For MgZnO2 (Pm), the share of Zn replaced by Cd is adjusted until the calculated mean nearest-neighbour distance lies within 0.003 Å of 2.041 Å. All runs use BLYP in VASP. Calculations are available only at the following settings: 0, 33.3, 66.7 and 100 %.

The first run, at 33.3 %, gives 2.021 Å. The value falls short of the target, and the direction of the dependence is not yet known. A second run at 0 % gives 2.005 Å. A straight line through the last two runs reaches the target at about 75 %. The nearest available setting is 66.7 %, which gives 2.040 Å. The result lies within the tolerance, so the search ends here.